The aim was to find the pressure at which the refractive index of SiS2 (P3_221) reached 2.62, within 0.01. This was answered with PBEsol calculations in the unnamed code. The set of settings was fixed in advance at 0, 1.5, 3 and 4.5 GPa, so runs could be made at these values only.

The run at 0 GPa came first and gave 2.51. After the first run at an extreme setting gave a value that was too low, the search was limited to settings on one side. The result for 1.5 GPa was 2.57.

A linear estimate from the last two runs put the target at about 2.8 GPa. The run was made at 3 GPa, the nearest available, and gave 2.62. The result fell within the tolerance, and no further runs were needed.